The question here is which of 9 crystals of space group P-3m1 has a bulk modulus of 285.1 GPa, within 10.0 GPa. The bulk modulus is calculated for one candidate at a time with PET-MAD-S 1.6 in UPET 0.3.1.

Values of the volume per atom, known from earlier calculations, are collected below for all candidates.

| candidate | volume per atom (Å³) |
|---|---|
| Cs2NaBr3 | 39.69 |
| ZrTiTaN3 | 10.77 |
| TaNbN2 | 10.65 |
| Na5Li | 35.28 |
| HfRu2N3 | 10.15 |
| TaMo2N3 | 10.28 |
| Cs2TiWCl6 | 26.64 |
| WMoB4 | 9.14 |
| KAgBr2 | 29.34 |

The choice of the next candidate draws on earlier results for crystals of space group P-3m1: there, a larger volume per atom mostly accompanies a lower bulk modulus. For Cs2NaBr3, the first candidate, the bulk modulus comes out as 14.8 GPa. Too low a result points to a smaller volume per atom, and ZrTiTaN3, at 10.77 Å³, is calculated next, yielding 237.9 GPa. Next comes HfRu2N3, chosen for its smaller volume per atom of 10.15 Å³ because the last result was too low, and it yields 287.5 GPa. Since the result is close enough to the target of 285.1 GPa, this is the crystal sought, found after three runs.